Screening of crystals of space group F-43m for a given mean nearest-neighbour distance

Calculations with LDA in VASP 6.6.1 are used to find which of 10 crystals of space group F-43m has a mean nearest-neighbour distance of 2.15 Å to within 0.04 Å, treating one candidate at a time. Values of mean atomic mass, already available for each candidate, are as follows.

```
candidate   mean atomic mass (u)
LiGaAuPt                     117
LiMgAuSn                      87
BaSrZrPdO6                    52
Zn4TeO7                       42
Al4GaCuO8                     26
Zn4SO7                        34
Li2AgPb                       82
NbNiWMo                      108
Zn4SeO7                       38
KCaHfNbO6                     45
```

In earlier results for crystals of space group F-43m, the mean nearest-neighbour distances and mean atomic masses mostly rise together: a higher mean atomic mass goes with a larger mean nearest-neighbour distance. The search draws on this.

The first crystal taken up is Li2AgPb, and its mean nearest-neighbour distance is found to be 2.83 Å.

The result lies above the target. Moving to a lower mean atomic mass, the next candidate is Zn4SO7 (34 u), which gives 1.76 Å.

The straight line defined by the two most recent results reaches the target at a mean atomic mass near 51 u. Accordingly, BaSrZrPdO6 is calculated next, its mean atomic mass of 52 u being the closest among those left. The result is 2.14 Å.

This lies within the tolerance, and the crystal is accordingly the one being looked for.